Matching a wanted volume per atom within a set of crystals that contain antimony

Among 10 crystals that contain antimony, one was sought whose volume per atom came to 27.4 Å³, to within 0.6 Å³. The candidates were calculated one by one with r2SCAN, using VASP 6.6.1. The mean atomic mass of each candidate was already known and is listed in the following table.

```
candidate         structure  mean atomic mass (u)
Al8SbAs4PN2            Fmm2                 43.52
Al2GaIn5Sb2P6            Pm                 70.45
GaAlSb2               P-4m2                 85.06
Al2In4Sb5N             P3m1                 94.67
ZrIrSb         half-Heusler                135.07
MnCo2Sb             Heusler                 73.64
MgSb2O6             P-42_1m                 40.42
Al2In4Sb3N3            P3m1                 76.71
LaPtSb         half-Heusler                151.92
AlSbAsN                 R3m                 59.42
```

Among crystals that contain antimony, a higher mean atomic mass had mostly gone with a larger volume per atom in earlier results. The choice of candidates followed this trend.

1. For AlSbAsN, the first candidate, the volume per atom was 20.6 Å³.
2. The result fell short of the target, and a candidate with a higher mean atomic mass was chosen, GaAlSb2 at 85.06 u. This gave 29.2 Å³.
3. A straight line through the last two results put the target at a mean atomic mass of about 79.69 u. Of the candidates left, Al2In4Sb3N3 came nearest, at 76.71 u, and it gave 21.1 Å³.

At this stage the search was ended, having found no crystal that met the requirement. The guiding rule, applied to the results so far, called for a mean atomic mass between 76.71 u and 85.06 u. The untried candidates were examined and none lay within those bounds. GaAlSb2 had given the nearest result, with 29.2 Å³.